I want the biaxial strain in the (0001) plane at which the minimum direct gap of BN (wurtzite) reaches 10.025 eV, within 0.030 eV. I calculate it with G0W0@PBE in VASP. Structural relaxation was done separately, with PBE. Runs are possible at 0, +1, +2 and +3 % only.

The first run, at +3 %, gives 9.620 eV.

I started at one end of the available settings and the value was too low. Every remaining setting lies on one side. With +1 % the value is 10.032 eV. That meets the target of 10.025 eV, and I end the search.